Finding the biaxial strain in its plane that gives Ge2SeS (single layer) a target ionisation energy

We look for the biaxial strain in its plane that brings the ionisation energy of Ge2SeS (single layer) to 4.88 eV, with a tolerance of 0.02 eV. Each run uses HSE06 in VASP. The structures come from an earlier relaxation with PBEsol, not with the method used here. Only the settings 0, +0.5, +1 and +2 % are available for runs.

A first calculation at 0 % gives 4.46 eV. The first value is too low, and the setting behind it already lies at the edge of the range. The remaining candidates all lie on one side, and +1 % comes next. It yields 4.71 eV. A linear estimate from the last two runs points to about +1.68 %. You take the closest setting, +2 %, and get 4.89 eV. The value is within the tolerance, and the search ends after three runs.

The table below lists every run described above, in the order in which they were made.

| strain (%) | ionisation energy (eV) |
|---|---|
| 0 | 4.46 |
| 1 | 4.71 |
| 2 | 4.89 |